### Searching single layers for a target net spin moment per atom

Among 10 single layers, I want one whose net spin moment per atom is 1.32 μB, within 0.04 μB. I run LDA in FLEUR MaX-R8.1, one candidate after another. The structures were relaxed beforehand with rev-vdW-DF2.

Each candidate's density of states near the Fermi level, taken from earlier calculations, is shown below.

```
candidate  DOS within 0.2 eV of the Fermi level (states/eV per atom)
MnGe2Te4                                                         0.4
HfCrTe2S2                                                        0.4
FeCuI4                                                           1.1
CrTe2                                                            0.7
CrPI                                                             0.7
CoI2                                                             0.9
FeBi2Se4                                                         0.7
FeCl2                                                            0.8
FeI2                                                             1.3
MnGe2Se4                                                         0.3
```

Earlier results for single layers show that those with a higher density of states near the Fermi level mostly have a larger net spin moment per atom. I use this to choose candidates. I start with FeCuI4. Its net spin moment per atom comes out at 0.73 μB. That is below the target. Next is FeI2, with a higher density of states near the Fermi level of 1.3 states/eV per atom. Result: 1.33 μB. That is the crystal sought. I needed two runs to find it.